We search for the biaxial strain in its plane that brings the film height of PtSeS (single layer) to 2.557 Å ± 0.008 Å. All runs use MS2 in GPAW. Runs are possible only at -2, -1, 0, +1 and +2 %.

A first calculation at +1 % yields 2.513 Å. The value is below the target. To find the direction, we run at 0 % and get 2.553 Å. This value is within the tolerance of the target. The search took two runs in total.